A search over the share of Si replaced by Ge for a target density in HfNiSi (half-Heusler)

Here I looked for the share of Si replaced by Ge that gives HfNiSi (half-Heusler) a density of 9.14 g/cm³, allowing a deviation of 0.06 g/cm³. All runs used PBE in VASP 6.6.1. Since the calculations can only be done at 0, 25, 50, 75 and 100 %, the question really comes down to which of these settings gets closest.

Starting at 50 %, the value is 9.69 g/cm³.

This is above the target. With only one point it is not clear in which direction to move, so I tried 0 % next, which gives 9.11 g/cm³.

Since this is within the tolerance, the search is finished, with two runs in total.

An interpolation between the runs puts exactly 9.14 g/cm³ at about 2.6 %.